At which thickness of a hydrogen-capped film with (100) faces does the ionisation energy of Si3Sn (P2/m) reach 4.63 eV, within 0.02 eV? Calculations with HSE06@PBE in GPAW should answer this. The structures come from an earlier relaxation with r2SCAN. Only a fixed set of settings can be run here: 5.7, 11.4, 17.1 and 22.8 Å.

The search begins at 5.7 Å, with a result of 5.21 eV. We started at the end of the range, and the result came out too high. That leaves settings on one side only. Next is 17.1 Å, which gives 4.63 eV. Close enough to the target of 4.63 eV. The search ends after two runs.